Calculations with PBEsol in VASP are used to identify, among 10 crystals of space group R3, a crystal with a band gap of 4.5 eV, within 0.2 eV. Candidates are taken one at a time. The mean atomic mass of each candidate is already known and is listed below.

```
candidate  mean atomic mass (u)
Ga5InAs6                  76.08
Al4Pt3Rh                  99.51
LaFeRu2O6                 49.29
LaAlO3                    42.78
In7As6P                   91.73
YAl3O6                    26.58
YSc2InO6                  38.96
LaScAl2O6                 33.38
MgZnSi2O6                 24.18
LaAl2BiO6                 49.78
```

For crystals of space group R3, a higher mean atomic mass has in earlier results usually been accompanied by a smaller band gap. The next candidate was selected accordingly.

Starting with LaFeRu2O6, the calculated value is 0.0 eV.

To raise the result, a candidate with a lower mean atomic mass is selected: MgZnSi2O6 (24.18 u), giving 4.5 eV.

This crystal is therefore the one sought.